This search looked for a crystal among 11 crystals of space group P-4m2 whose maximum zone-centre phonon frequency without LO shift was 150.4 cm⁻¹ to within 20.0 cm⁻¹. Each candidate was calculated separately with PBEsol in VASP 6.6.1.

For each candidate, volume per atom was available from earlier calculations and is shown here.

```
candidate,volume per atom (Å³)
ZrTiCo2As2,15.118
HfSnO4,11.183
Al3CuP2S2,19.251
NaTiCuN2,13.775
Cs2K3CuTeO2,31.978
In3AgP2Te2,28.991
NbGe2Sn,26.895
AlTlSb2,32.788
CdPbSe2,33.310
CuAgCl2,21.584
InAgSe2,27.299
```

Earlier results for crystals of space group P-4m2 showed that those with a larger volume per atom mostly had a lower maximum zone-centre phonon frequency without LO shift. This guided the choice of candidates.

For the first candidate, In3AgP2Te2, the calculated maximum zone-centre phonon frequency without LO shift was 299.1 cm⁻¹.

Being too high, the value called for a crystal with a larger volume per atom. CdPbSe2, at 33.310 Å³, was chosen and gave 160.7 cm⁻¹.

The tolerance was met with this crystal, and the search ended.